The task is to find a share of Sb replaced by P for ZnSnSb2 (I-42d). At that share of Sb replaced by P, the lattice parameter a should be 7.9844 Å, within 0.0400 Å. Calculations with MACE-MPA-0+D3(BJ) in MACE answer this. The settings at which a calculation may be performed are restricted to 0, 25, 50, 87.5 and 100 %.

A first calculation at 50 % gives 8.4133 Å. The value is above the target. The direction is not yet known. A second run at 100 % gives 8.0025 Å. This result is within the tolerance. In total the search used two runs.